The question here is at which biaxial strain in the (0001) plane the minimum direct gap of Se (P3_121) reaches 0.311 eV, within 0.010 eV. We answer it with LDA calculations in PySCF. We took structures that had already been relaxed with PBE+D3(BJ). Runs can be done at -0.75, 0, +0.75 and +1.5 %, but not at any setting in between or beyond.

At 0 %, the first result is 0.400 eV. That is too high, and one run does not show which way to go, so a second run is made at -0.75 %. It gives 0.317 eV. That is close enough to the target of 0.311 eV, so the search ends after two runs.